We want to find the biaxial strain in the (10-10) plane at which ReMoO6 (P6/mmm) has a density of 5.05 g/cm³, give or take 0.01 g/cm³. To get there, we run PBEsol in VASP 6.6.1. The runs are limited to 0, +1, +2 and +3 %, with nothing in between.

First try: +2 %, which gives 5.14 g/cm³. So far the result is too high. The physics helps here: stretching a crystal usually lowers its density. Following that, we pick +3 %, which comes out at 5.06 g/cm³. This result meets the target within the tolerance, and with two runs made, we're finished.